## Finding the biaxial strain in the (001) plane that gives YAl4GaN6 (Cm) a chosen minimum direct gap

For YAl4GaN6 (Cm), the biaxial strain in the (001) plane is sought at which the minimum direct gap comes to 2.874 eV (within 0.009 eV). The runs use rev-vdW-DF2 in CP2K. The crystal structures were relaxed beforehand with PBE. The accessible settings are limited to -0.5, 0, +0.5 and +1 %.

The search starts at −0.5 %, which gives 2.994 eV.

Since the first run sat at one end of the range and came out too high, only the settings on the opposite side are left. 0 % is next and gives 2.942 eV.

Drawing a straight line through the last two results puts the target near +0.65 %. The run at +0.5 %, the nearest setting, gives 2.880 eV.

That is within the tolerance. The search stops here, after three runs.